# Screening crystals of three elements for a crystal with a given effective hole mass

Among 11 crystals of three elements, we look for an effective hole mass of 1.149 mₑ, within 0.040 mₑ, by computing one candidate at a time with PBEsol in FLEUR MaX-R8.1. A preceding relaxation with LDA provides the crystal structures used here.

The table below gives the band gap of every candidate from earlier calculations.

```
candidate,structure,band gap (eV)
InAlN2,P3m1,1.03
Ca4SiBr4,P-43m,0.54
LuTaO4,P-4m2,1.98
LuNbO4,P-4m2,1.25
YNbO4,P-4m2,1.65
NaLaO2,R-3m,4.11
RbLaO2,R-3m,3.26
YTaO4,P-4m2,2.35
HfGeO4,I-4m2,3.26
MgZnSe2,R3m,1.68
Zr2SN2,P6_3/mmc,0.53
```

In earlier results for crystals of three elements, crystals with a larger band gap mostly show a larger effective hole mass. The search relies on this trend.

YTaO4 comes first, with a calculated effective hole mass of 1.276 mₑ.

The value exceeds the target. We therefore choose LuTaO4, whose band gap is smaller at 1.98 eV, and obtain 1.396 mₑ.

Against expectation, the result for LuTaO4 is further from the target, so the band gap gives only partial guidance. We keep searching. A smaller band gap should lower the result, so we calculate YNbO4, with 1.65 eV, and find 1.167 mₑ.

The crystal thus meets the target of 1.149 mₑ, and no further candidate is needed.